Adjusting strain along [110] under uniaxial stress to reach a specified transverse strain in LuGa5Co (P4/mmm)

For LuGa5Co (P4/mmm), the strain along [110] under uniaxial stress is varied until the transverse strain comes to −0.459 %, within 0.040 %. The calculations use PBEsol in GPAW. Calculations are limited to -1.6, -0.8, +0.8 and +1.6 %.

A first calculation at +0.8 % yields −0.221 %.

Value too high. The correction follows from the fact that a crystal that is stretched in one direction usually shrinks across it, so +1.6 % is run next and gives −0.439 %.

That meets the target of −0.459 %. Search complete.